# A target electron affinity among films that contain oxygen

Which of 11 films that contain oxygen has an electron affinity of 4.69 eV, within 0.10 eV? The electron affinity is calculated for one candidate at a time with PBEsol in VASP.

Earlier calculations give the mean nearest-neighbour distance of each candidate, as listed below.

| candidate | crystal structure | film | mean nearest-neighbour distance (Å) |
|---|---|---|---|
| SiO2(0001) | P3_121 | 12.7 Å | 1.60 |
| LiNbO3(0001) | R-3 | 18.9 Å | 1.93 |
| LaNbSi2O8(100) | I-4m2 | 10.3 Å | 1.73 |
| MgZn3O4(010) | Cm | 8.1 Å | 1.92 |
| BaSrO2(110) | P4/mmm | 10.7 Å | 2.53 |
| Mg5Zn5Se6O4(11-20) | – | 10 Å, O at the surface | 2.16 |
| ZnBe3O4(110) | Amm2 | 5.1 Å | 1.58 |
| Li2O(111) | antifluorite | 15.9 Å | 1.98 |
| K2HgO2(100) | I4/mmm | 7.8 Å | 2.18 |
| MgO2(11-20) | R-3m | 7.9 Å | 1.66 |
| HfCdAs2O8(100) | I-4m2 | 3.4 Å | 1.80 |

Among films that contain oxygen, a larger mean nearest-neighbour distance mostly goes with a smaller electron affinity, as earlier results show. We use this to choose among the candidates.

We start with Li2O(111), which gives 0.91 eV. To raise the result, we choose a smaller mean nearest-neighbour distance. The candidate SiO2(0001) (1.60 Å) gives 4.63 eV. The result lies within the tolerance around the target, which makes this crystal the answer to the search.